### Locating the biaxial strain in the (010) plane at which InS (C2/m) reaches a target density

Using Quantum ESPRESSO 7.5 with PBE+D3(BJ), we locate the biaxial strain in the (010) plane at which InS (C2/m) reaches a density of 5.24 g/cm³ to within 0.01 g/cm³. The available settings are limited to 0, +1, +2 and +3 %.

We start at 0 % and obtain 5.31 g/cm³. The current value is too high. Since stretching a crystal usually lowers its density, the next run uses +2 % and gives 5.17 g/cm³. A linear estimate from the last two runs places the target near +1.0 %. We run the closest available setting, +1 %, and obtain 5.24 g/cm³. This satisfies the tolerance, and the search concludes.